The question here is which pressure gives SrMg (CsCl type) a maximum zone-centre phonon frequency without LO shift of 200.9 cm⁻¹, within 2.0 cm⁻¹. I calculated it with PBE in VASP. I have 0, 1, 2 and 4 GPa to choose from when setting up runs, and nothing in between.

The first run, at 0 GPa, gives 164.4 cm⁻¹.

The next run uses 2 GPa and gives 185.3 cm⁻¹. I chose it because the first run, made at the extreme setting, gave a result that was too low, so only settings on one side were left.

A straight line through the last two runs reaches the target at about 3.5 GPa. The nearest setting available is 4 GPa, which gives 201.9 cm⁻¹.

This meets the target of 200.9 cm⁻¹ within the tolerance, and I stopped after three runs.